Finding the biaxial strain in the (001) plane that gives LaTaO4 (Pbca) a target volume per atom

The target is a volume per atom of 13.98 Å³ for LaTaO4 (Pbca), with a tolerance of 0.03 Å³. We vary the biaxial strain in the (001) plane and compute each setting with HSE06 in the unnamed plane-wave code. We restrict the calculations to the settings -2.4, -1.2, 0, +1.2 and +2.4 %, since the setup admits no others.

At 0 %, the first calculation yields 13.83 Å³. The current value is too low. Since stretching a crystal usually gives it more volume, the search moves to +2.4 %, which gives 14.16 Å³. The last two runs define a line that meets the target at roughly +1.1 %. We take the nearest setting, +1.2 %, and get 13.98 Å³. The result meets the target of 13.98 Å³ within the tolerance, so the search stops here.